Target bulk modulus: candidates from crystals that contain magnesium

We are looking for a crystal with a bulk modulus of 35.7 GPa, give or take 5.0 GPa, among 12 crystals that contain magnesium. Each candidate is calculated in turn with PET-OMAD-S, using UPET 0.3.1. Values of mean nearest-neighbour distance already calculated for the candidates:

```
candidate             structure  mean nearest-neighbour distance (Å)
MgCdSe2                     R3m                                 2.59
Mg4Cd4Te3SeS4              Imm2                                 2.55
MgAg2SnSe4                I-42m                                 2.58
KMgF3          cubic perovskite                                 2.16
SrMg2AlIn                  I4mm                                 2.92
Mg4TeS3                      Cm                                 2.49
Mg2Zn2Te3S                   Pm                                 2.55
BaMg2P2                   P-3m1                                 2.75
Mg3ZnW4N8                  C2/m                                 2.12
MgCdTeSe                 P4/mmm                                 2.89
La6MgZn                  P4/mmm                                 3.43
Mg3CdO4                   Pm-3m                                 2.20
```

The choice is steered by earlier results for crystals that contain magnesium, in which mean nearest-neighbour distance and bulk modulus mostly move in opposite directions, a larger mean nearest-neighbour distance going with a lower bulk modulus.

We begin with BaMg2P2. Its bulk modulus is calculated as 53.5 GPa. Above target, hence a candidate with a larger mean nearest-neighbour distance: SrMg2AlIn, with 2.92 Å, giving 37.6 GPa. This crystal meets the target of 35.7 GPa, so no further candidates need checking.